**Matching a target band gap within crystals of three elements**

Using revPBE in SIESTA 5.4.2, we calculate the band gap of 13 crystals of three elements one by one until one comes within 0.1 eV of 3.6 eV. From previous calculations, we already know the mean nearest-neighbour distance of every candidate. They are listed below.

```
candidate  structure  mean nearest-neighbour distance (Å)
Mg2ZnO3         Immm                                 2.15
NaNbS2      P6_3/mmc                                 2.61
Ti2GeO6         C222                                 1.80
Ti3TaSi4        Pmmm                                 2.61
ZnSnAs2        I-42d                                 2.59
NbVMo2          P2/m                                 2.72
ScRuGe2      Heusler                                 2.78
HfSiO4          Cmmm                                 1.87
Sc3GaN4        P-43m                                 2.08
WSnO5           I4mm                                 1.88
CoNiSi4       P4/mmm                                 2.34
ZrWN2           R-3m                                 2.23
ScAlO3           R32                                 1.98
```

Earlier results for crystals of three elements show that those with a larger mean nearest-neighbour distance mostly have a smaller band gap. We use that to pick the next candidate.

The first candidate, CoNiSi4, gives 0.0 eV. Too low, so the next candidate should have a smaller mean nearest-neighbour distance. We take Ti2GeO6 (1.80 Å) and get 3.6 eV. The result falls inside the tolerance, so this crystal is the one we were after.